Among 10 films that contain selenium, a crystal with an ionisation energy of 2.7 eV within 0.1 eV is sought. The ionisation energy is calculated for one candidate at a time, with r2SCAN in VASP. The table below lists the band gap of each candidate, taken from earlier calculations.

```
candidate,crystal structure,film,band gap (eV)
InCuSe2(110),I-42d,8.2 Å,0.9
NaCuSe(100),P4/nmm,4.0 Å,0.4
Cd2TeSe(100),P4/nmm,8.3 Å,1.3
Zn2TeSe(11-20),P3m1,4.2 Å,3.2
Ge2TeSe(11-20),R3m,4.1 Å,1.0
GaIn3Te2Se2(100),C2,4.1 Å,1.7
Mg4Se3S(11-20),P-6m2,6.7 Å,2.9
LiGaSe2(110),I-42d,6.2 Å,2.8
ZnSe(10-10),P6_3mc,3.4 Å,2.7
Cd3Hg2Se2S3(11-20),R3m,8.6 Å,1.4
```

A trend is known from earlier results for films that contain selenium: a larger band gap mostly goes with a higher ionisation energy. It is applied here to guide the choice.

The first candidate is Cd2TeSe(100), with a calculated ionisation energy of 5.1 eV. A smaller band gap is sought because the last value is too high. The candidate InCuSe2(110) (0.9 eV) is taken and gives 5.2 eV. The result for InCuSe2(110) moved away from the target, against the rule of thumb, so the band gap is not all that counts. The search is continued. With the result too high, NaCuSe(100) is calculated next, as its band gap of 0.4 eV is smaller. The value obtained is 2.7 eV. The crystal sought is thereby found, and no further candidates are examined.